**Crystals that contain boron screened by minimum direct gap**

The task is to find, among 16 crystals that contain boron, one with a minimum direct gap of 3.943 eV, within 0.200 eV. Candidates are calculated one after another with HSE06 in VASP. The atomic positions and cell shapes had already been relaxed with PBE+D3(BJ), not with the method used for these calculations.

Each candidate is listed with its mean atomic mass, which is known beforehand.

```
candidate  structure  mean atomic mass (u)
AlBP2          P-6m2                 24.93
B2PN            Pmm2                 16.65
B4PN3          P-6m2                 14.53
AlB5As6        P-6m2                 44.21
AlB6N7          Fmm2                 13.56
AlBPN          P-6m2                 20.69
NaBH4O4       P2_1/c                 10.18
AlBAsN         P-6m2                 31.68
MgB2Cl8        P-3m1                 29.96
B2PN           P-6m2                 16.65
ScB5N6           R32                 15.25
MgB2H8         P-3m1                  4.91
AlGaBN3       P6_3mc                 24.92
ScB5N6         P-62m                 15.25
AlB5P6         P-6m2                 22.24
AlB5N6         P-62m                 13.76
```

Earlier results for crystals that contain boron show that those with a higher mean atomic mass mostly have a smaller minimum direct gap, and we use this to guide the choice.

Starting with B2PN (Pmm2), we obtain 1.878 eV.

This is too low, so we move to a crystal with a lower mean atomic mass: MgB2H8, with 4.91 u. It gives 6.151 eV.

From a straight line through the two most recent results, the target corresponds to a mean atomic mass of about 10.98 u. The closest remaining crystal is NaBH4O4 (10.18 u), with a result of 7.000 eV.

With NaBH4O4, the result moved the wrong way. The rule of thumb is only a rough guide, and the mean atomic mass is not all that matters. We carry on. Since the result is above the target, the next candidate should have a higher mean atomic mass. We choose ScB5N6 (R32) (15.25 u), which gives 3.827 eV.

This crystal meets the target within the tolerance, and no further candidates need to be checked.